Goal: a maximum zone-centre phonon frequency without LO shift of 1109.48 cm⁻¹ for Si2N2O (Cmc2_1), within 3.00 cm⁻¹, by choice of strain along [100] under uniaxial stress. The runs are done with LDA in VASP 6.6.1. Only the settings -2.4, -1.2, 0, +1.2 and +2.4 % are available for runs.

We start at +2.4 % and obtain 1042.69 cm⁻¹. The first result, taken at an end of the range, was too low. This leaves only one direction open. Running with 0 % gives 1077.83 cm⁻¹.

A straight line through the last two runs reaches the target at about -2.2 %. The nearest available setting is -2.4 %, which gives 1107.46 cm⁻¹. The value is close enough to the target, so the search ends after three runs.